Calculations with PET-MAD-S 1.6 in UPET 0.3.1 are used to find a suitable share of P replaced by N for TaNbP2 (Imm2). The target is a mean nearest-neighbour distance of 2.285 Å. The tolerance is 0.010 Å. Only the settings 0, 25, 50, 75 and 100 % are available for runs.

A first calculation is made at 50 %. It returns 2.309 Å. Since the value is too high, the setting has to change. Which way to change it is unknown after one run. The run at 100 % gives 2.219 Å.

The last two results define a straight line. This line meets the target at about 63 %. The next run uses the nearest setting, 75 %, and gives 2.280 Å. The target of 2.285 Å is reached within the tolerance. The search stops after three runs.